## Strain along [010] under uniaxial stress needed for a target volume per atom of TaBiSe2S2 (Cm)

Task: set the strain along [010] under uniaxial stress so that the volume per atom of TaBiSe2S2 (Cm) is 24.19 Å³, within 0.03 Å³. Method: PBE+D3(BJ). Program: VASP 6.6.1. The choice of setting is limited to -3, -1.5, 0, +1.5 and +3 %.

First run at 0 %. Result: 24.01 Å³. The value is too low. We know that stretching a crystal usually gives it more volume. So we move to +1.5 %. The result is 24.20 Å³. The target 24.19 Å³ is met within the tolerance. The search ends here.